Calculations with PBEsol in Quantum ESPRESSO 7.5 are used to establish the biaxial strain in the (001) plane that gives TiZnPd2 (P4/mmm) a mean nearest-neighbour distance of 2.6732 Å, to within 0.0020 Å. The available settings are restricted to 0, +1, +2 and +3 %.

The search is begun at +3 %, where 2.7161 Å is found. So far the value is too high. It is known that stretching a crystal usually moves its atoms apart, and the search is therefore moved to +2 %, where 2.7009 Å results.

From a straight line through the two latest points, the target is expected at about +0.2 %. A run at 0 %, the nearest possible setting, gives 2.6733 Å. Agreement with the target within the tolerance is reached, and the search is closed, three runs having been made.